Searching among mercury-doped crystals for a wanted change in volume per atom

Which of 15 mercury-doped crystals has a change in volume per atom of 0.55 %, within 0.10 %? To find out, the change in volume per atom is calculated for one candidate at a time with PBEsol in the unnamed code.

The table below lists, for each candidate, the distance to the site's neighbours obtained in earlier calculations.

```
candidate,crystal structure,defect,mean distance to neighbours (Å)
Cu3PSe4,Pmn2_1,"Hg-doped, cell of 32 atoms",2.656
La2MgZn3Al4,P-4m2,"Hg-doped, cell of 30 atoms",2.658
GaInSb2,Cm,"Hg-doped, cell of 24 atoms",2.760
AlGa2N3,Imm2,"Hg-doped, cell of 30 atoms",2.206
CdAg5Sn2,Pmm2,"Hg-doped, cell of 32 atoms",3.025
HfTiGa4,I-4m2,"Hg-doped, cell of 24 atoms",2.857
AlInP2,P3m1,"Hg-doped, cell of 36 atoms",2.532
Ta2AgSb3,P-4m2,"Hg-doped, cell of 24 atoms",2.849
Sc6InCd,P-6m2,"Hg-doped, cell of 48 atoms",3.128
K2NaAlF6,Fm-3m,"Hg-doped, cell of 40 atoms",2.144
Zn2Cd2SeS3,R3m,"Hg-doped, cell of 48 atoms",2.519
Ga4InAs5,R3m,"Hg-doped, cell of 40 atoms",2.583
LuCu2O4,I4_1/a,"Hg-doped, cell of 28 atoms",2.225
AlGa2InSb4,Pmm2,"Hg-doped, −1.6% biaxial strain in the (001) plane, cell of 32 atoms",2.747
InN,zinc blende,"Hg-doped, cell of 32 atoms",2.266
```

The choice of candidates is guided by what earlier results show for mercury-doped crystals, namely that those with a larger distance to the site's neighbours mostly have a smaller change in volume per atom. Taking Hg-doped Zn2Cd2SeS3 first, we obtain 0.12 %. That result is too low, so a crystal with a smaller distance to the site's neighbours comes next: Hg-doped LuCu2O4, whose distance to the site's neighbours is 2.225 Å. It gives 3.36 %. Because the last value is too high, the next candidate should have a larger distance to the site's neighbours. Hg-doped InN, at 2.266 Å, is chosen and yields 0.52 %. Because this result meets the target of 0.55 % within the tolerance, this crystal is the one the search was after.